We seek the strain along [110] under uniaxial stress at which YN (rock salt) attains a uniaxial stress of -3.52 GPa, within 0.50 GPa, using RPBE calculations in SIESTA 5.4.2. Calculations are, however, available only at -1.6, -0.8, +0.8 and +1.6 %, so the answer must be drawn from these settings alone.

At -0.8 %, the calculation yields -2.22 GPa. It is known that more stretching needs more tensile stress. As the result obtained so far is too high, the search moves accordingly to -1.6 %, where the value is -4.62 GPa. Although the target of -3.52 GPa is bracketed by the results for -1.6 % and -0.8 %, two neighbouring settings, it is not matched within the tolerance by either. The best available is -1.6 %, at -4.62 GPa. A linear estimate places the target at about -1.23 %.